# Which share of Nb replaced by W gives the target volume per atom for Nb (bcc)

To find out which share of Nb replaced by W brought the volume per atom of Nb (bcc) to 16.95 Å³ (within 0.09 Å³), I did a series of calculations in VASP 6.6.1 with PBE. The set of settings open to calculation was 0, 25, 50, 75 and 100 %, and nothing else.

My first run was at 100 %. It gave 16.17 Å³. The result from the first run, made at an end setting, was too low. Because no setting existed past that end, the search could only continue in one direction, and 75 % gave 16.53 Å³. A straight line through the last two runs reached the target at about 46 %. The nearest available setting was 50 %, which gave 16.96 Å³. That matched the target of 16.95 Å³ within the tolerance, so I stopped.